### Lattice parameter a of TaCu3As2I2 (Cmm2) as a function of pressure

Calculations with PBEsol in GPAW are used to find the pressure at which the lattice parameter a of TaCu3As2I2 (Cmm2) comes to 7.947 Å, allowing a deviation of 0.007 Å. Calculations can be performed only at the following settings: 0, 1.5, 3 and 6 GPa.

A first calculation at 0 GPa yields 8.085 Å.

The value obtained so far is too high. Since pressure usually shortens the lattice parameters, the next run is made at 1.5 GPa, which gives 8.037 Å.

A linear estimate from the last two results places the target near 4.3 GPa. The run is therefore made at 3 GPa, the closest setting available, and yields 7.999 Å.

On a linear estimate from the preceding two runs, the target should be met near 5.1 GPa. The next run is at 6 GPa, the nearest setting available, and gives 7.945 Å.

This value lies within the tolerance, so no further runs are needed.

The runs described above are listed below in the order in which they were carried out.

```json
[
  {"pressure (GPa)": 0, "a (Å)": 8.085},
  {"pressure (GPa)": 1.5, "a (Å)": 8.037},
  {"pressure (GPa)": 3, "a (Å)": 7.999},
  {"pressure (GPa)": 6, "a (Å)": 7.945}
]
```